Identifying a crystal with the required Young's modulus among crystals that contain zirconium

The aim is to identify which of 12 crystals that contain zirconium has a Young's modulus of 217 GPa, within 10 GPa. The Young's modulus is calculated for one candidate at a time, using PET-OMat-S in UPET. Earlier calculations provide the formation energy for every candidate, as summarised in the following table.

```
candidate            formation energy (eV/atom)
Zr3TaN4 (R-3m)                          -1.6019
ZrZn2 (cubic Laves)                     -0.3032
ZrRuSi2 (Pmn2_1)                        -0.6907
Zr3HfN4 (C2/m)                          -1.8192
BaZrPCl (R3m)                           -1.3287
ZrHfAlPd (F-43m)                        -0.2109
Zr5SnN8 (F-43m)                         -1.3058
ZrPtSi2 (Pmma)                          -0.6861
Zr2AlN (P6_3/mmc)                       -1.1291
ZrTi2V2N5 (Cm)                          -1.4413
ZrNbIr2 (Amm2)                          -0.6745
ZrNb2MoN4 (P3m1)                        -0.9017
```

In earlier results for crystals that contain zirconium, those with a higher formation energy have mostly shown a lower Young's modulus. The search makes use of this relation when selecting candidates.

Starting with ZrPtSi2, the result obtained is 149 GPa. Since the result falls short of the target, the next candidate should have a lower formation energy. Zr2AlN, at -1.1291 eV/atom, is selected and yields 205 GPa. A linear estimate from the two most recent results puts the target near a formation energy of -1.2240 eV/atom. The nearest remaining candidate is Zr5SnN8 (-1.3058 eV/atom), which yields 212 GPa. The value agrees with the target of 217 GPa within the tolerance, so this crystal is the one being looked for.